Locating a crystal with a set substitution energy among point defects in crystals that contain niobium

Sought: one of 10 point defects in crystals that contain niobium with a substitution energy of 3.36 eV, within 0.10 eV. Candidates are calculated one at a time with r2SCAN in VASP 6.6.1. Earlier calculations provide the change in volume per atom listed below for each candidate.

| candidate | crystal structure | defect | change in volume (%) |
|---|---|---|---|
| Nb2AsP | Cm | Hf-doped, cell of 24 atoms | 1.007 |
| ZrNbC2 | R-3m | Ti-doped, cell of 28 atoms | −0.477 |
| Zr3NbC4 | R-3m | N-doped, cell of 32 atoms | −0.462 |
| TaNb5C6 | R32 | S-doped, cell of 24 atoms | 3.415 |
| Nb3AlCN3 | Pmm2 | P-doped, cell of 32 atoms | 3.579 |
| TaNbVN3 | R3 | Mo-doped, cell of 24 atoms | −0.737 |
| NbN | NiAs type | Cl-doped, cell of 36 atoms | 2.504 |
| NbAl10W | P312 | Hg-doped, cell of 48 atoms | 1.193 |
| Nb2AlC | P6_3/mmc | Ge-doped, cell of 32 atoms | −0.221 |
| TaNbN | P31m | S-doped, cell of 27 atoms | 3.125 |

Within point defects in crystals that contain niobium, earlier results show change in volume per atom and substitution energy mostly rising together, a larger change in volume per atom with a higher substitution energy. This guides the search.

The first candidate is Hg-doped NbAl10W, with a substitution energy of 2.04 eV. The value falls short of the target, so the next candidate has a larger change in volume per atom. Cl-doped NbN, at 2.504 %, gives 3.33 eV. The result is within the tolerance. This crystal is the one sought, found after two runs.